Finding a crystal with the wanted ionisation energy among films with (110) faces

Goal: find which of 10 films with (110) faces comes to an ionisation energy of 6.0 eV, within 0.1 eV. I ran PBE in VASP 6.6.1, one candidate after another.

The table below gives the band gap of each candidate, taken from earlier calculations.

```
candidate       crystal structure                     film  band gap (eV)
LiSi2N3(110)                    –   9 Å, Li at the surface           3.60
RuOsAs4(110)                 P2/m                    5.3 Å           0.16
RbBr(110)               rock salt                   14.9 Å           3.69
NaC(110)                 I4_1/acd                   12.0 Å           3.22
Ga2Ag2S3O(110)                  –    8 Å, O at the surface           1.09
Mg3ZnO4(110)               P4/mmm                   10.7 Å           2.35
Ga2SbAs(110)                    –   9 Å, As at the surface           0.55
CdS(110)              zinc blende                    4.1 Å           2.10
HfO2(110)                I4_1/amd                    7.1 Å           3.31
GaSb(110)                       –  11 Å, Sb at the surface           0.43
```

In earlier results for films with (110) faces, the ionisation energy is mostly higher when the band gap is larger. This trend guides the choice.

I began with Ga2Ag2S3O(110) and got 5.6 eV. Since the result is below the target, I picked CdS(110), with a larger band gap of 2.10 eV. Its result is 6.0 eV. This crystal is the match, and the search is finished after two runs.